Here the goal is a volume per atom of 12.57 Å³ for SiO2 (P3_221), within 0.02 Å³, and the setting to vary is biaxial strain in the (0001) plane. All runs use PET-OMAD-S+D3(BJ) in UPET. The available runs are at -0.5, 0, +0.5 and +1 %, and computing at any other setting was not possible.

Starting at 0 %, the result is 12.35 Å³. Given that stretching a crystal usually gives it more volume and that the result is too low, +0.5 % is next. That run returned 12.46 Å³.

From a linear estimate through the last two runs, the target should be near +1.00 %. The closest available setting, +1 %, gives 12.57 Å³. Close enough: the result is within tolerance, and three runs were needed in total.